**Search of crystals of space group P-43m for a crystal of given band gap**

Question: which of 13 crystals of space group P-43m reaches a band gap of 2.336 eV, within 0.100 eV? I compute candidates one by one using PBE in FLEUR. Below, I list the known mean atomic mass of every candidate.

| candidate | mean atomic mass (u) |
|---|---|
| Al3InSb4 | 85.35 |
| Rb4SnS4 | 65.42 |
| NbCu3Se4 | 74.93 |
| Ga3InAs4 | 77.96 |
| Al3GaP4 | 34.32 |
| Cd3HgTe4 | 131.03 |
| Mg4TiN4 | 22.35 |
| NaCaIn3P4 | 59.05 |
| GePb4C3 | 117.18 |
| Mg3ZnO4 | 25.29 |
| Na3SrYSe4 | 62.38 |
| Mg4SnN4 | 30.22 |
| Zn4SeS3 | 54.58 |

Within crystals of space group P-43m, earlier results link a higher mean atomic mass to a smaller band gap in most cases. I let this steer the search.

1. First, Mg4SnN4: 0.513 eV.
2. That is too low, so I turn to a crystal with a lower mean atomic mass: Mg4TiN4, at 22.35 u. It gives 2.298 eV.

This is the crystal I was looking for, so the search ends here.